For H4C8N (P-1), we look for the pressure at which the volume per atom comes to 10.21 Å³, allowing a deviation of 0.09 Å³. Each run uses PET-MAD-S 1.6+D3(BJ) in UPET 0.3.1. Calculations are available only at the following settings: 0, 0.5, 1, 1.5 and 2 GPa.

At 2 GPa, the first result is 9.13 Å³. So far the result is too low. We know that pressure lowers the volume per atom. Following that, the next run uses 1.5 GPa and yields 9.34 Å³. The linear estimate from the last two runs is about -0.57 GPa. Taking the nearest setting, 0 GPa, we find 10.39 Å³. Now the target is bracketed by 0 GPa and 1.5 GPa. A run at 1 GPa yields 9.59 Å³. Since the target falls between the values at 0 GPa and 1 GPa, the next run is at 0.5 GPa, between the two. The result is 9.92 Å³. Since 0 GPa and 0.5 GPa are neighbours and their results straddle 10.21 Å³ without either falling within the tolerance, no available setting fits. The best we can do is 0 GPa, at 10.39 Å³. Drawing a straight line between the two results, the target is reached at about 0.19 GPa.

All of the runs discussed in the steps above are summarised in the table that follows, in the order they were made.

```
pressure (GPa)  volume per atom (Å³)
2                               9.13
1.5                             9.34
0                              10.39
1                               9.59
0.5                             9.92
```